### Target mean nearest-neighbour distance in crystals of space group Pmmm: candidate search

The question is which of 9 crystals of space group Pmmm reaches a mean nearest-neighbour distance of 2.6100 Å within 0.0200 Å. Calculations with PBEsol in SIESTA 5.4.2 address one candidate at a time.

Candidates and their known mean atomic mass:

```
candidate   mean atomic mass (u)
Hf3WO8                      70.6
ZrHf3O8                     62.9
HfNb2VO8                    45.3
TaW3Si8                     79.8
CuPbSO                      79.7
FeCoPdPt                   104.1
NiAg2Pd                     95.2
Zr2SiGeTe8                 108.7
Ni3Pd                       70.6
```

Guide for the choice: in earlier results on crystals of space group Pmmm, those with a higher mean atomic mass mostly had a larger mean nearest-neighbour distance.

Starting with CuPbSO, the calculation gives 2.2994 Å. That is too low. Next comes a crystal with a higher mean atomic mass: FeCoPdPt, at 104.1 u. It gives 2.6338 Å. Above target. NiAg2Pd, whose mean atomic mass is lower at 95.2 u, gives 2.7056 Å. NiAg2Pd moves the value away from the target. The rule of thumb fails here, and mean atomic mass is not the only factor. The search continues. A candidate with a lower mean atomic mass should bring the value down. The next one is TaW3Si8, whose mean atomic mass is 79.8 u, and it gives 2.6208 Å. This crystal matches the target of 2.6100 Å. The search ends after four runs.